### Finding a target minimum direct gap among crystals that contain sulfur

Among 12 crystals that contain sulfur, we want one whose minimum direct gap is 7.3 eV, within 0.1 eV. The minimum direct gap is calculated for each candidate in turn, with LAK in VASP 6.6.1. The crystal structures had been relaxed beforehand with r2SCAN. Each candidate's mean atomic mass is known beforehand and is listed here.

```
candidate   structure  mean atomic mass (u)
Zn2CdHg3S6       P3m1                 86.44
Ba3In2S3O3       Imm2                 71.44
PbSeS          P4/mbm                106.08
Sn2SO3           R-3m                 52.91
Zn3Se2S          P3m1                 64.36
Mg3Zn3SeS5       P3m1                 42.36
ZnSn2Pb3S6       P4mm                 93.06
AlAg2BS4          I-4                 47.72
Cd4Te2SeS          Pm                101.98
SnPb2Se2S        I4mm                120.52
CaSO4            Cmcm                 22.69
TiSn3S8          R-3m                 55.04
```

For crystals that contain sulfur, earlier results point to a trend: as the mean atomic mass goes up, the minimum direct gap mostly goes down. So a higher mean atomic mass suggests a smaller minimum direct gap, and we pick accordingly.

First up is PbSeS, with a minimum direct gap of 1.0 eV. We fell short, so the next pick has a lower mean atomic mass. That is CaSO4, with 22.69 u, giving 7.4 eV. This crystal fits the requirement, which wraps up the search after two runs.